The goal is a band gap of 2.595 eV for SiGe5N8 (R-3m), within 0.020 eV. We change the strain along [1-100] under uniaxial stress and calculate the band gap with r2SCAN, using VASP 6.6.1. The available settings are -3.6, -2.4, -1.2 and 0 %. No other values can be used.

We start at 0 %. The result is 2.687 eV.

The result of the first run, at an end setting, is too high. This leaves settings on one side only. So -1.2 % is the next choice. It gives 2.599 eV.

The result is within the tolerance. The search is done.